Choosing the biaxial strain in the (001) plane at which YAl3O6 (C2/m) attains a required minimum direct gap

For YAl3O6 (C2/m), which biaxial strain in the (001) plane gives a minimum direct gap of 4.794 eV, within 0.010 eV? We answer this with calculations in SIESTA, using vdW-DF-cx. The geometries were not relaxed with the method used here but beforehand with r2SCAN. Runs are possible at -3.6, -2.4, -1.2 and 0 % and at no other settings.

The search starts at −3.6 %. The result there is 4.920 eV. With the first setting already at the limit of the range and its result too high, every remaining candidate lies on one side. Next in line is −2.4 %, with a result of 4.888 eV. The direction was right, but the step fell short, so we continue to −1.2 %. The result is 4.798 eV. That is close enough to the target to count, and the search ends here.

The following table summarises each run in turn, in the order in which the calculations were done.

| strain (%) | minimum direct gap (eV) |
|---|---|
| −3.6 | 4.920 |
| −2.4 | 4.888 |
| −1.2 | 4.798 |